# Tuning the density of states near the Fermi level of NbN (WC type) by thickness of a film with (11-20) faces

Goal: find the thickness of a film with (11-20) faces at which the density of states near the Fermi level of NbN (WC type) reaches 0.563 states/eV per atom, within 0.002 states/eV per atom. Calculated with PBE in VASP. Crystal structures: relaxed with PBEsol first. The values here were calculated on those. Settings are limited to 4.4, 5.9, 7.3 and 8.8 Å. Other values cannot be run.

First run at 4.4 Å: 0.840 states/eV per atom.

Too high at the first run, which sat at the edge of the settings. So we can only go one way. The next run uses 5.9 Å. Result: 0.628 states/eV per atom.

Still short of target. Pushed on to 7.3 Å. Result is 0.567 states/eV per atom.

Good direction. Not enough. Tried 8.8 Å: 0.563 states/eV per atom.

Close enough to 0.563 states/eV per atom. Search done after four runs.